Calculations with PBEsol in VASP show at which pressure the net spin moment per atom of CoRh (R-3m) comes to 0.962 μB, within 0.020 μB. We can compute results at 0, 4, 8 and 12 GPa, and at no other setting.

The search begins at 0 GPa, with a result of 1.053 μB. The search started from an extreme setting. That run gave a value that was too high. All remaining settings therefore lie on one side. The next choice was 8 GPa, which gave 0.917 μB. The last two runs define a straight line. It meets the target near 5.4 GPa. The nearest setting we can use is 4 GPa, which gives 0.993 μB. Two neighbouring settings, 4 GPa and 8 GPa, bracket the target of 0.962 μB. Their results both fall outside the tolerance. No other settings lie between them. The best is 4 GPa, with 0.993 μB. Interpolating in a straight line gives about 5.6 GPa.